Using PBE in CP2K, the strain along [110] under uniaxial stress was adjusted from run to run to bring the band gap of Na4MgTe2Cl2 (I4/mmm) to 0.624 eV, within 0.007 eV. The available settings are limited to -2.25, -1.5, -0.75 and 0 %.

Run 1 is at 0 % and gives 0.674 eV. The first run used a setting at one end of the available range, and its value was too high. Only settings on one side therefore remain, and the next is −0.75 %, which gives 0.644 eV. Drawing a straight line through the last two results puts the target near −1.25 %. At −1.5 %, the nearest setting available, the value is 0.609 eV. Between the neighbouring settings −1.5 % and −0.75 % the result passes through 0.624 eV, but no available setting lands within the tolerance. The best is −1.5 %, which gave 0.609 eV. By linear interpolation the target would be reached at about −1.18 %.